I looked for the share of P replaced by As at which B2PN (P3m1) has a lattice parameter c of 4.9399 Å, allowing 0.0090 Å either way, and used PET-OMat-S in UPET for every run. The settings are limited to 0, 33.3, 66.7 and 100 %, so any run has to use one of them.

The search began at 100 %, with a result of 5.0520 Å. Starting from the extreme setting gave a result above the target, so there was only one direction left to go. I moved to 33.3 %, and the result was 4.9360 Å. Since this lies within the tolerance, no further runs were needed. The search took two runs in total.